Our question concerns TiNiSn (half-Heusler): what biaxial strain in the (001) plane brings its band gap to 0.322 eV, give or take 0.006 eV? To find out, we run PBE calculations in VASP 6.6.1. You are limited to the settings 0, +0.75, +1.5 and +2.25 %, and no runs can be made at values in between.

A first run at +1.5 % gives a value of 0.354 eV. That is above the target, but one point is not enough to know in which direction to move. A second run at +2.25 % gives 0.318 eV. Since the value now falls within the tolerance, no further runs are needed, and the search finishes after two runs.